Choice of strain along [1-100] under uniaxial stress for a target mean nearest-neighbour distance of SrIn2 (P6_3/mmc)

For SrIn2 (P6_3/mmc), the strain along [1-100] under uniaxial stress giving a mean nearest-neighbour distance of 3.1100 Å (within 0.0020 Å) is determined by PBE calculations in VASP 6.6.1. The available settings are limited to -2, -1, 0, +1 and +2 %.

We start at 0 % and obtain 3.1514 Å.

The result so far is too high. The search continues on the side indicated by the fact that stretching a crystal usually moves its atoms apart, with -2 % giving 3.1110 Å. This lies within the tolerance, and the search is complete.